**Finding a target lattice thermal conductivity at 300 K among crystals of space group Pmc2_1**

Goal: a lattice thermal conductivity at 300 K of 17.7 W/(m K), within 1.0 W/(m K). Candidates: 9 crystals of space group Pmc2_1. Method: PET-MAD-S 1.6 in UPET, one candidate per run.

For every candidate, we already know the mean atomic mass:

```
candidate	mean atomic mass (u)
MgZnS2	38.45
ScGaN2	35.67
ZnInNO	52.55
ZnGaNO	41.28
MgZnO2	30.42
Zn2SO	44.70
MgZnSe2	61.91
MgZnTe2	86.22
ZnAlNO	30.59
```

For crystals of space group Pmc2_1, a higher mean atomic mass mostly means a lower lattice thermal conductivity at 300 K. We use this to choose the next candidate.

We calculate ZnAlNO first. It gives 28.1 W/(m K). The result is above the target. Next: a crystal with a higher mean atomic mass, namely Zn2SO (44.70 u). Result: 18.4 W/(m K). So the search ends with this crystal, close enough to 17.7 W/(m K).